The aim is to find the pressure at which the mean nearest-neighbour distance of Ti2Fe4SnC (P4/mmm) comes to 2.3864 Å, within 0.0010 Å. Calculations with LDA in the unnamed code are used for this. The runs are restricted to the settings 0, 2.5, 5 and 10 GPa. Intermediate values cannot be computed.

The first run, at 0 GPa, gives 2.3943 Å. It is known that pressure usually brings the atoms closer together. With the current value too high, this points to 5 GPa as the next setting, which gives 2.3791 Å. The last two runs, joined by a straight line, point to about 2.6 GPa. At 2.5 GPa, the nearest setting available, the result is 2.3865 Å. This value meets the tolerance, and no further runs are needed.

The following table gives every run described so far, in order of execution.

```
pressure (GPa),mean nearest-neighbour distance (Å)
0,2.3943
5,2.3791
2.5,2.3865
```